Candidates are 10 crystals of space group P-4m2. Want volume per atom at 11.528 Å³, within 0.700 Å³. LDA in Quantum ESPRESSO 7.5, one at a time.

Table of candidates with their known mean atomic mass:

```
candidate  mean atomic mass (u)
Zn3CdO4                      47
NbSiC2                       36
Zn3CdSe4                     78
Co3Ni3Pt2                    93
Tl2BiSb                     185
SiGe2Sn                      73
ZnSnSe2                      86
Ge2SnPb                     118
TiNbO4                       34
Zn3CdS4                      55
```

Earlier results on crystals of space group P-4m2: mean atomic mass and volume per atom mostly rise together. A higher mean atomic mass usually means a larger volume per atom. This guides which candidate to try.

1. Run 1 is Tl2BiSb. Its volume per atom comes out at 37.124 Å³.
2. Over target, so lower mean atomic mass next. Candidate Zn3CdS4, mean atomic mass 55 u. Result: 19.793 Å³.
3. The value is too high. With a lower mean atomic mass of 34 u, TiNbO4 is next and gives 9.680 Å³.
4. Linear estimate: mean atomic mass near 38 u. Nearest remaining candidate is NbSiC2, at 36 u. Got 11.992 Å³.

That matches the target of 11.528 Å³. This is the crystal we looked for.